Our question: among 14 films with (10-10) faces, which one has an ionisation energy of 5.4 eV, to within 0.1 eV? Each candidate is calculated separately with PBE in VASP 6.6.1.

From earlier calculations, we already know the band gap of each candidate. They are listed here.

```
candidate             crystal structure    film  band gap (eV)
Mg2Zn3SnSe3S3(10-10)               P31m  12.1 Å           1.54
Al3Ga2InSb6(10-10)                 P31m  20.0 Å           0.64
MgS(10-10)                       P6_3mc   3.5 Å           1.16
InSb(10-10)                    wurtzite   4.0 Å           1.08
CuI(10-10)                     wurtzite   3.7 Å           1.73
Al5InN6(10-10)                     P31m  14.4 Å           2.44
HgSe(10-10)                      P3_221   8.7 Å           1.09
Ce2ZrO6(10-10)                    P-3m1   6.6 Å           1.87
Sn2PbS3(10-10)                    P-3m1   3.6 Å           0.58
ZnSe(10-10)                    wurtzite  10.5 Å           1.64
ScAlN2(10-10)                      R-3m   5.3 Å           0.75
ScInO3(10-10)                  P6_3/mmc  12.0 Å           1.40
ZnHgSe2(10-10)                   P6_3mc   3.7 Å           1.06
PbS(10-10)                       P6_3mc   7.1 Å           0.94
```

When we look at earlier results for films with (10-10) faces, a larger band gap tends to go with a higher ionisation energy. That gives us a sensible way to choose. We start with PbS(10-10). The calculation gives 5.0 eV. We are below the target, so we go to ScInO3(10-10), whose band gap of 1.40 eV is larger. This gives 5.4 eV. This is within the tolerance of the target, so this crystal is the one we were looking for.